The formation energy of crystals of space group Ima2 and the search for a target value

The aim was to find, among 14 crystals of space group Ima2, a crystal with a formation energy of -2.389 eV/atom within 0.080 eV/atom. Calculations used SevenNet-0 in SevenNet, one candidate after another.

The table lists the mean atomic mass of each candidate, which was already known.

\begin{tabular}{lr}
\hline
candidate & mean atomic mass (u) \\
\hline
Al2SbP & 52 \\
MgSnTeSe & 87 \\
Al3InSbAs3 & 68 \\
Ca2In2O5 & 43 \\
CdSnTeSe & 109 \\
Al3GaSbAs3 & 62 \\
GaInSb2 & 107 \\
HgSnTeSe & 131 \\
GeSnSeS3 & 61 \\
Sr2In2O5 & 54 \\
Ba2In2O5 & 65 \\
WSnSeS3 & 80 \\
Ca2Ga2O5 & 33 \\
MgZn2CdO4 & 41 \\
\hline
\end{tabular}

Earlier results for crystals of space group Ima2 show that those with a higher mean atomic mass mostly have a higher formation energy. We used this to guide the choice.

MgSnTeSe was calculated first. It gives -0.574 eV/atom. The value is too high. The next candidate, Ca2Ga2O5, has a lower mean atomic mass of 33 u and gives -2.418 eV/atom. This crystal meets the target of -2.389 eV/atom, and the search ends.